To find the biaxial strain in the (010) plane at which VMo3Te6S2 (Pmm2) has a strain normal to the plane of -3.07 % (within 0.30 %), I ran LDA calculations in CP2K. We can run the calculations at -3, -1.5, +1.5 and +3 % and at no other setting.

I started at -3 %, which gives 2.82 %.

So far the value is too high. The next setting follows from the fact that a crystal that is stretched in a plane usually gets thinner across it, which points to +1.5 %. Its result is -1.33 %.

The straight line through the two most recent points crosses the target at about +3.4 %. Running at +3 %, the nearest option, gives -2.89 %.

This is close enough to -3.07 %, and the search ends after three runs.